Using PBE in CP2K 2026.2, we look for the biaxial strain in the (001) plane at which HfTiO4 (Pc) has a band gap of 2.87 eV, give or take 0.01 eV. The workflow can run calculations only at -1, -0.5, 0 and +0.5 %.

The first run, at 0 %, gives 2.84 eV. The result lies below the target. A second run at +0.5 % is needed to find the direction, and it gives 2.82 eV. Since the last step went the wrong way, we switch to -0.5 % and get 2.87 eV. That is close enough to 2.87 eV to fall within the tolerance, and the search stops after three runs.

For reference, all of the runs are collected here in the order they were carried out.

<table>
<tr><th>strain (%)</th><th>band gap (eV)</th></tr>
<tr><td>0</td><td>2.84</td></tr>
<tr><td>0.5</td><td>2.82</td></tr>
<tr><td>-0.5</td><td>2.87</td></tr>
</table>